The aim here is to find at which biaxial strain in the (001) plane the volume per atom of La3AlC (Pm-3m) comes to 28.824 Å³, within 0.100 Å³. I answer this with PBE+D3(BJ) calculations in CP2K. Calculations can be carried out only at the following settings: -3, -1.5, 0, +1.5 and +3 %.

The first run, at 0 %, gave 27.699 Å³. It is known that stretching a crystal usually gives it more volume. As my value so far was too low, I moved to +1.5 %, where the calculation gave 28.270 Å³. The last two runs, joined by a straight line, point to about +3.0 %. At +3 %, the closest available setting, I obtained 28.831 Å³. This lies within the tolerance around the target of 28.824 Å³, so I ended the search after three runs.